Worked exercise: screening crystals that contain nitrogen for a given effective hole mass

Using r2SCAN in GPAW, we calculated the effective hole mass of one candidate at a time, looking among 13 crystals that contain nitrogen for a value of 1.324 mₑ within 0.040 mₑ. The structures used here had first been relaxed with a different method, PBEsol. From earlier calculations, the band gap was available for all candidates, as shown here.

```
candidate         band gap (eV)
AlGaPN (Pmc2_1)            0.54
YGa4BN6 (P3m1)             1.96
PtAsN (P2_13)              0.94
ScGaN2 (P3m1)              2.67
GaN (wurtzite)             2.52
GaIn2BN4 (Pm)              1.08
AgPN2 (I-42d)              2.42
GaAlN2 (R3m)               3.36
Al2GaN3 (Immm)             3.36
AlB3P2N2 (P3m1)            0.95
AlGa2N3 (I-4m2)            3.08
Sc2AlInN4 (Pmmm)           1.30
CuSeCN (R3m)               2.17
```

The choice was guided by earlier results for crystals that contain nitrogen: among them, a larger band gap mostly came with a larger effective hole mass.

Starting with PtAsN, we found an effective hole mass of 0.397 mₑ. The last value fell short of the target, so AgPN2, with its larger band gap of 2.42 eV, was calculated next, giving 1.302 mₑ. The value was close enough to 1.324 mₑ, and the search stopped with this crystal.